**Finding the biaxial strain in the (010) plane that gives Si5GeN8 (Pm) the wanted volume per atom**

Our question is this: which biaxial strain in the (010) plane brings the volume per atom of Si5GeN8 (Pm) to 10.86 Å³, to within 0.01 Å³? To find out, we run calculations with PBEsol in VASP. For this question, the runs are limited to -0.5, 0, +0.5 and +1 %. Other settings cannot be computed here.

We start at 0 % and get 10.77 Å³. The value so far is too low. Since stretching a crystal usually gives it more volume, the next run uses +1 %, and it gives 10.94 Å³. A straight line through the last two runs reaches the target at about +0.53 %. The nearest setting available is +0.5 %, and it gives 10.86 Å³. This falls within the tolerance, so the search is finished.